## Screening crystals of the NiAs type for a target electronic permittivity

The question here is which of 9 crystals of the NiAs type has an electronic permittivity of 8.946, to within 0.200. I calculated the electronic permittivity of the candidates one after another with PBE, using VASP. The minimum direct gap of every candidate is known from earlier calculations and is given in the following table.

| candidate | minimum direct gap (eV) |
|---|---|
| LiBr | 4.91 |
| MgTe | 1.77 |
| GaN | 1.32 |
| BeS | 3.43 |
| BaO | 2.56 |
| KI | 3.77 |
| LiI | 4.26 |
| LiCl | 6.25 |
| AlN | 4.84 |

Within crystals of the NiAs type, earlier calculations show that the electronic permittivity mostly moves against the minimum direct gap, such that a larger minimum direct gap means a lower electronic permittivity. The search followed this trend.

I began with LiBr and found an electronic permittivity of 3.439. The result lies below the target, which calls for a smaller minimum direct gap. I took GaN, at 1.32 eV, and its calculation gave 9.340. A linear estimate from the last two results places the target near a minimum direct gap of 1.56 eV. The nearest remaining candidate is MgTe, with 1.77 eV, which gave 9.002. This matches the target of 8.946 within the tolerance, so the search ended here after three runs.